Dependence of the change in volume per atom of ZnO (P4_2/mnm) on pressure

This experiment determines, with SevenNet-l3i5 in SevenNet, the pressure at which ZnO (P4_2/mnm) has a change in volume per atom within 0.2 % of -4.7 %. The protocol allows calculations at 1.5, 3, 4.5 and 6 GPa and at no intermediate or further settings.

An initial run at 4.5 GPa returns -3.6 %. This is too high. As the direction is not yet known, a second run is made at 3 GPa, giving -2.5 %.

On a linear estimate the target lies at about 6.0 GPa. Of the settings available, 6 GPa is nearest. It gives -4.7 %. The value is within the tolerance, which ends the search after three runs.